## Using the strain along [11-20] under uniaxial stress to reach a target volume per atom for AlGaInAs3 (P3m1)

The task: find the strain along [11-20] under uniaxial stress at which AlGaInAs3 (P3m1) has a volume per atom of 25.464 Å³, give or take 0.020 Å³. Calculations with PBE, run in GPAW 26.7.0, will answer it. In this tutorial, the only settings we can run are -0.75, 0, +0.75 and +1.5 %.

As a first run, we take 0 %. This gives 25.569 Å³.

So far the value is too high. Since stretching a crystal usually gives it more volume, the next setting should lie on the side this points to, so we try −0.75 %. It gives 25.475 Å³. We are now within the tolerance, which ends the search after two runs.